The goal was to identify which of 10 crystals of space group P31m has a band gap of 1.042 eV to within 0.040 eV. For this purpose, the band gap was calculated with PBEsol in VASP 6.6.1, one candidate after another.

The candidates and their mean nearest-neighbour distance, taken from earlier calculations, are summarised in the following table.

| candidate | mean nearest-neighbour distance (Å) |
|---|---|
| HfTaN | 2.1772 |
| YSc3Ga3In2As9 | 2.6968 |
| Ga6PN5 | 1.9818 |
| In6As5N | 2.4332 |
| Al6As5N | 2.2232 |
| YGa3In2N6 | 1.9996 |
| Al2Ga3InSb6 | 2.6676 |
| Zn6Cd6Te2SeS9 | 2.4044 |
| Na6S5O | 2.2668 |
| Ga6As5N | 2.2387 |

Earlier results for crystals of space group P31m link a larger mean nearest-neighbour distance to a smaller band gap in most cases, and this tendency served as a guide in choosing among them.

The first candidate, Ga6As5N, gives a band gap of 0.000 eV. The value falls short of the target, and we therefore selected Ga6PN5, whose mean nearest-neighbour distance of 1.9818 Å is smaller. Its calculation gives 1.322 eV. Going by a linear estimate through the last two results, the target lies at a mean nearest-neighbour distance near 2.0362 Å. Among the remaining crystals, YGa3In2N6 is closest with 1.9996 Å, and it gives 1.021 eV. Its value matches the target of 1.042 eV within the tolerance, so this is the crystal that was sought.